I search for the pressure that gives TaNbW2 (F-43m) a lattice parameter a of 6.42 Å (tolerance 0.01 Å), calculating with r2SCAN in VASP 6.6.1. The settings available to me are 0, 3, 6 and 12 GPa, and no others.

At 12 GPa the first run gives 6.36 Å. Pressure usually shortens the lattice parameters. With the current value too low, that points me to 6 GPa, and the run there gives 6.40 Å. A straight line through the last two runs reaches the target at about 3.0 GPa. The nearest available setting is 3 GPa, which gives 6.43 Å. That is inside the tolerance, and I need no further runs.